Runs with PBE in SIESTA were used to locate the pressure at which the density of AlGaPN (R3m) equals 4.0 g/cm³ to within 0.1 g/cm³. Calculations can only be done at 0, 2.5, 5 and 10 GPa.

I started at 0 GPa, which gives 3.6 g/cm³. So far the value is too low. The next setting follows from the fact that pressure raises the density, which points to 2.5 GPa. Its result is 3.7 g/cm³. Linearly, the last two runs point to about 10.0 GPa. The nearest setting is 10 GPa, and the calculation there gives 4.0 g/cm³. This is close enough to 4.0 g/cm³, and the search ends after three runs.